The question was which of these 11 point defects in crystals that contain scandium reaches a defect formation energy of 9.7 eV, give or take 0.3 eV. I worked through them one by one with LDA in Quantum ESPRESSO 7.5.

I already had the outward shift of the neighbours of every candidate from previous calculations, listed below.

```
candidate	crystal structure	defect	mean outward shift of neighbours (Å)
ScNbPb2O6	Amm2	O vacancy (next to 1 Nb), cell of 29 atoms	0.28
YScInN3	P3m1	Y vacancy, cell of 23 atoms	0.14
Sc2AlN3	P-3m1	Al-on-Sc antisite, cell of 24 atoms	-0.06
ScAlInN3	P3m1	In-on-Al antisite, cell of 24 atoms	0.10
YSc3InN5	Cm	Sc vacancy (site 3 of 3), cell of 29 atoms	0.18
ScAl3	Cu3Au type	Sc vacancy, cell of 31 atoms	-0.06
ScZnInO4	R3m	O vacancy (next to 3 In and 1 Zn), cell of 27 atoms	-0.10
KSc3VP4	P-43m	V vacancy, cell of 35 atoms	0.12
Y2Sc3N5	R-3m	Sc vacancy (site 1 of 2), cell of 29 atoms	0.17
ScAlN2	P-6m2	N vacancy (next to 2 Al and 3 Sc), cell of 47 atoms	-0.02
ScNiSb	half-Heusler	Sc-on-Ni antisite, cell of 24 atoms	0.16
```

Among point defects in crystals that contain scandium, a larger outward shift of the neighbours has mostly gone with a higher defect formation energy in earlier results. I let that steer which candidate to try.

1. The first crystal I calculated was the N vacancy in ScAlN2, which gave 4.1 eV.
2. That was too low. I tried the Sc vacancy in YSc3InN5 next, with an outward shift of the neighbours of 0.18 Å, which is larger, and found 9.6 eV.

So this one fits, and I did not need to look further.